The question is which pressure gives HfPbSO2 (P4/mmm) a mean nearest-neighbour distance of 2.264 Å, within 0.003 Å. Runs at several settings with LDA in ABINIT 10.8.3 answer it. For reference, the available settings are 0, 3, 6, 9 and 12 GPa, and no others.

A first run is made at 0 GPa. The result is 2.291 Å.

The value so far is too high. Since pressure usually brings the atoms closer together, the next run moves to 6 GPa, which gives 2.263 Å. This lies within the tolerance, so the search ends after two runs.